The volume per atom of GaAlAs2 (R3m) should come to 22.997 Å³, within 0.020 Å³. The question is which strain along [0001] under uniaxial stress achieves this. Runs with GFN1-xTB in tblite 0.8.0 are used to find out. The search is limited to -1.5, -0.75, 0, +0.75 and +1.5 %. Runs cannot be made at any other setting.

A first calculation at 0 % gives 22.820 Å³. So far the result is too low. Since stretching a crystal usually gives it more volume, the search moves to +1.5 %. That run gives 23.006 Å³. This lies within the tolerance. The search took two runs. Interpolation between the runs puts exactly 22.997 Å³ at about +1.427 %.